## Finding the strain along [100] under uniaxial stress that gives Cd2Pb8Te5S5 (Cm) a chosen band gap

We want to find the strain along [100] under uniaxial stress at which Cd2Pb8Te5S5 (Cm) has a band gap of 0.883 eV, to within 0.007 eV. The calculations are done with PBE in SIESTA. In this protocol, the allowed settings are fixed to -2, -1, 0, +1 and +2 %. Intermediate settings cannot be run.

We start at 0 % and obtain 0.868 eV. This is too low, and one point alone does not tell us which way to move. The second run, at −2 %, gives 0.786 eV. The direction was wrong. We therefore go to +1 %, on the opposite side, and obtain 0.904 eV. The target of 0.883 eV is enclosed by the results for 0 % and +1 %, two neighbouring settings, but the tolerance is met by neither. The nearer result belongs to 0 % and is 0.868 eV. If one joins the two results by a straight line, it crosses the target at about +0.4 %.